Search over biaxial strain in the (001) plane for a specified mean nearest-neighbour distance of VMnPN (Cc)

We require the biaxial strain in the (001) plane that brings the mean nearest-neighbour distance of VMnPN (Cc) to 1.996 Å (tolerance 0.001 Å). Runs were made with MACE at the MACE-MPA-0 level. Calculations can only be run at the following settings: -1.6, -0.8, 0, +0.8 and +1.6 %.

The first run, at -1.6 %, gives 1.994 Å. The result stands too low, and stretching a crystal usually moves its atoms apart. On that basis 0 % is chosen next and gives 2.001 Å.

A straight line through the last two runs suggests -1.14 %. The nearest setting that can be used is -0.8 %, giving 1.996 Å. That is close enough to the target, and the search stops at this point.